At which biaxial strain in the (0001) plane does the volume per atom of SiPbN2 (P3m1) come to 14.76 Å³, within 0.03 Å³? This is answered with calculations in Quantum ESPRESSO, using PBE+D3(BJ). Runs can be carried out at -1, -0.5, 0, +0.5 and +1 % and at no other settings.

The first setting tried is 0 %. The calculation gives 14.99 Å³. The current value is too high. From physics, stretching a crystal usually gives it more volume. The search therefore moves to -0.5 %. This run gives 14.85 Å³.

A linear estimate from the last two runs puts the target near -0.82 %. The closest setting that can be used is -1 %. The run there gives 14.70 Å³. The search ends without a match. The target 14.76 Å³ falls between the results of the neighbouring settings -1 % and -0.5 %. Neither lies within the tolerance. The best of the two is -1 %, at 14.70 Å³. Interpolating linearly, the target would be reached near -0.80 %.